A sequence of runs with PBE+D3(BJ) in GPAW is carried out to identify the share of Sn replaced by Hf at which the volume per atom of Sn4Se3S5 (Cm) equals 23.457 Å³ within 0.030 Å³. The settings considered here are restricted to 0, 25, 50, 75 and 100 %.

The first run, at 100 %, yields 22.722 Å³. The first calculation used the setting at one end of the range and gave a value below the target. The search was accordingly restricted to the remaining side, where 50 % yielded 23.450 Å³. The result is therefore sufficiently close to the target of 23.457 Å³, and no further runs were needed.